Finding a target lattice parameter a among crystals with the rock-salt structure

Among 9 crystals with the rock-salt structure, which one has a lattice parameter a of 4.279 Å, within 0.040 Å? I find out with r2SCAN calculations in VASP, one crystal at a time.

The mean atomic mass is known for all candidates. The table below shows it.

| candidate | mean atomic mass (u) |
|---|---|
| AlCo | 42.96 |
| KI | 83.00 |
| ZnSe | 72.18 |
| ZnS | 48.72 |
| MgSe | 51.64 |
| DyAs | 118.71 |
| TbS | 95.50 |
| ZnO | 40.69 |
| SnAs | 96.82 |

To pick candidates, I rely on what earlier results show for crystals with the rock-salt structure: those with a higher mean atomic mass mostly have a larger lattice parameter a.

The first candidate is TbS, and its lattice parameter a comes out as 5.566 Å.

Too high. The next candidate should have a lower mean atomic mass, so I pick ZnS (48.72 u), which gives 5.065 Å.

This is too high, so I take a crystal with a lower mean atomic mass next: ZnO, whose mean atomic mass is 40.69 u. It gives 4.276 Å.

That fits 4.279 Å within the tolerance, and the search ends after three runs.